# Which of the crystals that contain hafnium meets a target band gap

The aim is to find, among 15 crystals that contain hafnium, one with a band gap of 4.779 eV, within 0.200 eV. Candidates are calculated one by one with LAK in VASP. The geometries used here were relaxed with PBEsol in an earlier step. The table lists the known mean atomic mass of each candidate.

```
candidate             mean atomic mass (u)
HfSiGeN4 (P2_1/m)                     47.9
CaHfMoO6 (P312)                       45.6
KSrHfBiO6 (P4_2/mmc)                  61.0
Mg4ZrHfO8 (C2/m)                      35.4
ZrHfO4 (P2_1/m)                       55.6
HfWO4 (P2_1)                          71.1
HfSiO4 (P2)                           45.1
HfMoSi (Ima2)                        100.8
CsLaHf2Se6 (P-6m2)                   110.3
ZrHfCo4Si2Ge2 (Amm2)                  70.7
HfNbO4 (Cmmm)                         55.9
ZrHfTiN3 (P3m1)                       59.9
RbHfAgTe3 (P2_1/m)                   125.8
HfNb3O8 (C2/m)                        48.8
HfSi3Ge2N8 (Pm)                       37.1
```

Among crystals that contain hafnium, earlier results link a higher mean atomic mass to a smaller band gap in most cases. The search uses this. Candidate one is ZrHfCo4Si2Ge2, at 0.000 eV. Below the target. Next is Mg4ZrHfO8, whose mean atomic mass is lower at 35.4 u, giving 4.762 eV. With this result, the crystal sought is found after two runs.